Searching films that contain gallium for a target ionisation energy

The aim is to find, among 12 films that contain gallium, one with an ionisation energy of 4.928 eV, to within 0.100 eV. Candidates are calculated one after another with HSE06, using VASP 6.6.1. Before these calculations, the structures had been relaxed with r2SCAN. The table below collects the band gap for every candidate, as found in earlier calculations.

| candidate | crystal structure | film | band gap (eV) |
|---|---|---|---|
| ScGaN2(11-20) | P3m1 | 10.1 Å | 2.933 |
| GaInAs2(11-20) | P3m1 | 4.1 Å | 2.429 |
| ScAl2GaO6(10-10) | P-3m1 | 8.2 Å | 4.068 |
| Al3GaBiAs3(11-20) | R3m | 4.1 Å | 2.298 |
| Ga2InSb3(100) | I-4m2 | 4.4 Å | 1.355 |
| Sc5GaN6(010) | C2/m | 4.7 Å | 0.447 |
| SrGaSiH(11-20) | P3m1 | 4.2 Å | 1.112 |
| AlGa3InP5(11-20) | R3m | 5.9 Å | 1.192 |
| Ga2GeS(110) | I-42d | 15.8 Å | 1.590 |
| Ga3In2As5(010) | Cm | 4.1 Å | 2.257 |
| GaSb(110) | zinc blende | 10.8 Å | 1.143 |
| GaInS3(100) | C2/m | 8.0 Å | 2.624 |

The choice is guided by a trend seen earlier for films that contain gallium. Those with a larger band gap mostly show a higher ionisation energy.

We start with Al3GaBiAs3(11-20). Its ionisation energy comes out as 5.674 eV. Too high, so a smaller band gap is wanted next. Ga2GeS(110), with 1.590 eV, gives 5.301 eV. From the last two results, a straight line meets the target at a band gap of roughly 0.882 eV. Among those left, SrGaSiH(11-20) is nearest with 1.112 eV, and its result is 4.059 eV. A straight line through the last two results puts the target at a band gap of about 1.446 eV. Of the crystals left, Ga2InSb3(100) comes nearest, at 1.355 eV, and gives 5.147 eV. A linear estimate through the last two points gives a band gap of about 1.306 eV. The remaining crystal closest to that is AlGa3InP5(11-20), at 1.192 eV. It comes out at 5.894 eV. The calculation for AlGa3InP5(11-20) moved away from the target. The band gap does not decide everything, and the search continues from here. Since the value lies above the target, we take GaSb(110), whose band gap is smaller at 1.143 eV. Its result is 4.883 eV. Since this lies within the tolerance, the search ends with this crystal.